Task: determine the biaxial strain in the (001) plane for which the in-plane stress of Ba3Ti2TaO9 (P4/mmm) equals 6.47 GPa to within 0.70 GPa, using r2SCAN calculations in VASP 6.6.1. We may carry out runs at -2, -1, +1 and +2 % and at no intermediate or additional settings.

We start at +1 % and obtain 3.54 GPa.

So far the result is too low, and more stretching needs more tensile stress. This points to +2 %, where we obtain 6.71 GPa. This is within the tolerance of the target, so the search ends here.